### Lattice parameter a of Cu2ZnSnS4 (I-4) as a function of share of S replaced by Se

Task: find the share of S replaced by Se that brings the lattice parameter a of Cu2ZnSnS4 (I-4) to 5.46 Å (tolerance 0.01 Å). Method: PET-OMAD-S+D3(BJ), program: UPET. Admissible settings: 0, 25, 50, 75 and 100 %. No intermediate values can be computed.

At 25 %, the first run yields 5.38 Å. The value lies below the target. With only one run, the direction is unknown, so 0 % is tried next. It yields 5.32 Å. A straight line through the last two runs reaches the target at about 58 %. The nearest available setting is 50 %, which gives 5.46 Å. The tolerance is met, so no further run is needed.